At which pressure does the density of Nb2SiC (R-3m) reach 6.84 g/cm³, within 0.02 g/cm³? I answer this with PET-MAD-S 1.6 calculations in UPET. The workflow only runs at a fixed set of settings, so I can choose among 0, 5, 10 and 15 GPa and no other values.

My first run is at 0 GPa and gives 6.67 g/cm³. The value so far is too low. Since pressure raises the density, I moved to 10 GPa, which gave 6.98 g/cm³. Drawing a straight line through the last two points, I expect the target at about 5.5 GPa. The run at 5 GPa, the nearest setting, gives 6.83 g/cm³. This result is close enough to the target of 6.84 g/cm³, and I end the search after three runs.

The table below lists every run described above, in the order I made them.

```
pressure (GPa)  density (g/cm³)
0                          6.67
10                         6.98
5                          6.83
```